To find which of 15 crystals that contain sodium reaches a band gap of 5.57 eV within 0.20 eV, the candidates are calculated one after another with GPAW at the PBEsol level. The structures had been optimised beforehand with r2SCAN, a different method from that of the present calculations.

The mean atomic mass of every candidate is already known and is listed in the following table.

```
candidate           structure  mean atomic mass (u)
NaLuSeS                I4_1md                  77.2
NaPbI3       cubic perovskite                 122.2
NaBiTe2              I4_1/amd                 121.8
NaAgSe                 P4/nmm                  69.9
Na3Sb                P6_3/mmc                  47.7
NaTi2BiO6                  R3                  42.4
Na2AlGaF8                Amm2                  24.6
NaLaHfTiO6              F-43m                  48.4
Na3TaSe3S                 R3m                  64.9
NaLi2TaSe3S                Cm                  60.8
Ba2Na2CS                P-6m2                  60.8
NaZr2BiO6                P4mm                  51.0
NaYO2                    R-3m                  36.0
NaMoO3F                P2_1/m                  31.0
NaPt3C                 P6/mmm                 124.0
```

For crystals that contain sodium, earlier results show that the mean atomic mass and the band gap mostly move in opposite directions, with a higher mean atomic mass usually coinciding with a smaller band gap, and the search made use of this.

Beginning with NaPbI3, one obtains a band gap of 1.32 eV.

Because the last value is too low, NaYO2 is chosen next for its lower mean atomic mass of 36.0 u, yielding 4.32 eV.

Too low a result leads next to Na2AlGaF8, whose mean atomic mass of 24.6 u is lower, and the calculation gives 5.58 eV.

This crystal is therefore the one that was sought, and the search ended there.